The pressure at which the volume per atom of AlPO4 (I-4) attains 15.5 Å³, within 0.2 Å³, was located by means of PET-MAD-S 1.6 calculations in UPET. Runs are available at 0, 4, 8 and 12 GPa and at no other settings.

The search started at 8 GPa, where the value obtained was 11.7 Å³. The value obtained so far was too low. Since pressure lowers the volume per atom, the next run used 4 GPa, which gave 13.1 Å³. A straight line through the last two points reaches the target at about -2.9 GPa. The nearest available setting is 0 GPa, which gave 15.5 Å³. With this value inside the tolerance, the search was concluded.